The question is at which shear strain between [0001] and [11-20] the mean nearest-neighbour distance of CdSnTe2 (R-3m) reaches 3.0979 Å, within 0.0030 Å. Calculations with PET-OMat-S in UPET answer it. Runs can be carried out at 0, +1.12, +2.25 and +3.38 % and at no other settings.

We begin with a run at 0 %. This gives 3.1072 Å.

With the starting setting at the edge of what is available and its result above the target, the search can only proceed in one direction. It moves to +1.12 %, where the calculation returns 3.0901 Å.

The search ends without a match. The target 3.0979 Å falls between the results of the neighbouring settings 0 % and +1.12 %. Neither lies within the tolerance. The best of the two is +1.12 %, at 3.0901 Å. Interpolating linearly, the target would be reached near +0.6 %.